# How the biaxial strain in the (001) plane can be chosen to give ZnCdTe2 (P-4m2) a set density

Our aim is to find the biaxial strain in the (001) plane at which ZnCdTe2 (P-4m2) has a density of 5.94 g/cm³, within 0.01 g/cm³. To this end we carry out a series of LDA calculations in VASP 6.6.1. The only settings at which we can run the calculation are 0, +1.2, +2.4 and +3.6 %.

Our first run is made at +3.6 % and returns 5.86 g/cm³. To correct a value that is too low, we use the fact that stretching a crystal usually lowers its density. It points to +2.4 % as the next setting, for which we find 5.90 g/cm³. The straight line through the two most recent runs crosses the target at about +1.2 %. Taking the closest available setting, +1.2 %, we find 5.94 g/cm³. Since this is within the tolerance of the target, the search ends at this point.